**Searching among crystals of space group P4/mmm that contain iron for a chosen Debye temperature**

Among 11 crystals of space group P4/mmm that contain iron, we look for one whose Debye temperature is 423 K, to within 10 K. Each candidate is calculated separately with MACE-MPA-0, using MACE 0.3.16. The table below lists the mean atomic mass of each candidate, which is already known.

| candidate | mean atomic mass (u) |
|---|---|
| La2AlFeO6 | 46 |
| AlGaFe2 | 52 |
| CdFeCo2 | 72 |
| FeCu | 60 |
| V2MnFe | 53 |
| Ta2FeRu | 130 |
| MnFeCo2 | 57 |
| Nb2FeRu | 86 |
| FeNi | 57 |
| Fe2Co2N | 49 |
| FePdPt2 | 138 |

For crystals of space group P4/mmm that contain iron, earlier results suggest a simple trend: the mean atomic mass and the Debye temperature tend to move in opposite directions, so a higher mean atomic mass mostly means a lower Debye temperature. We let this trend guide the search.

The first candidate is Fe2Co2N, and its Debye temperature comes out as 536 K.

The result is above the target. We therefore choose a candidate with a higher mean atomic mass, namely Nb2FeRu at 86 u, and obtain 290 K.

Since the value is too low, the next candidate should have a lower mean atomic mass. We take AlGaFe2, with 52 u, which gives 425 K.

This is close enough to the target, so we have found the crystal in question.